# Which share of Si replaced by Ge gives WSi2 (I4/mmm) the volume per atom we want

What share of Si replaced by Ge puts the volume per atom of WSi2 (I4/mmm) at 13.32 Å³? Within 0.08 Å³ is good enough. We try settings one by one with PBEsol in the unnamed code. We can't pick any setting we like. We can run at 0, 12.5, 62.5, 87.5 and 100 %, and only there.

First run: 62.5 %. Result: 14.32 Å³. That's too high. One run doesn't tell us which way to go. So we try 12.5 % next. It gives 13.55 Å³. The value moved toward the target but stopped short. So we try 0 %, further along. It gives 13.36 Å³. That is inside the tolerance. We end the search after three runs.

Here are all the runs, in the order we made them.

```
share replaced (%),volume per atom (Å³)
62.5,14.32
12.5,13.55
0,13.36
```